## Control of the density of SrTiO3 (cubic perovskite) by strain along [111] under uniaxial stress

We determine, with PBE in Quantum ESPRESSO, the strain along [111] under uniaxial stress at which SrTiO3 (cubic perovskite) attains a density of 5.053 g/cm³ to within 0.004 g/cm³. The accessible settings are restricted to -1.6, -0.8, 0, +0.8 and +1.6 %.

We begin at 0 % and obtain 5.011 g/cm³.

The result so far is too low. Given that stretching a crystal usually lowers its density, −1.6 % is run next and yields 5.054 g/cm³.

This meets the target: −1.6 % gives 5.054 g/cm³, after two runs in total.